The task is to find the biaxial strain in the (0001) plane at which the minimum direct gap of BN (P6_3/mmc) reaches 4.89 eV, within 0.01 eV. Each run is an HSE06@PBE calculation in GPAW 26.7.0. These calculations start from structures relaxed with another method, rev-vdW-DF2. Runs are available only at the following settings: -1.5, -1, -0.5 and 0 %.

A first calculation at 0 % gives 4.84 eV.

With the first run at an end of the range and its value too low, only one direction is left to explore. The workflow continues with -0.5 %: 4.88 eV.

This value is close enough to the target, and the search stops here.